Screening crystals of three elements for a set value of effective hole mass

Using PBEsol in VASP, we calculate the effective hole mass of 12 crystals of three elements one by one until one reaches 0.232 mₑ within 0.050 mₑ.

For each candidate, the band gap from earlier calculations is listed below.

| candidate | structure | band gap (eV) |
|---|---|---|
| Sc3In5N8 | Cmm2 | 0.9 |
| Si5SnN8 | Pm | 3.0 |
| Pt4SbP7 | R3 | 0.7 |
| Ca3Mg5C16 | Fmmm | 1.7 |
| Ba3SnS5 | I4/mcm | 1.6 |
| TaAgN2 | R-3m | 1.0 |
| Cs3RbBr4 | Im-3m | 4.2 |
| Mg2SnO4 | Pbam | 2.9 |
| AlCuCl4 | P-42c | 2.6 |
| Al3InAs4 | P-43m | 1.3 |
| Ca3SeS2 | P-6m2 | 1.7 |
| Mg3Ti2O7 | Cmc2_1 | 2.9 |

For crystals of three elements, earlier results link a larger band gap mostly to a larger effective hole mass. The next candidate is chosen accordingly.

1. TaAgN2 comes first and gives 0.615 mₑ.
2. The result is above the target, so the next candidate has a smaller band gap. Pt4SbP7, at 0.7 eV, gives 0.214 mₑ.

This crystal is therefore the one looked for. Search complete after two runs.